At which pressure does the volume per atom of TiRu (CsCl type) reach 14.561 Å³, to within 0.020 Å³? Calculations with PBE in CP2K can answer that. Here the choice is restricted: a run can be set up at 0, 2, 4 and 6 GPa, but nowhere else.

A first calculation is made at 0 GPa. It returns 14.696 Å³.

The result so far is too high, and physics points the way: pressure lowers the volume per atom. Moving accordingly to 2 GPa gives 14.559 Å³. This lands close enough to the target of 14.561 Å³, and the search stops there.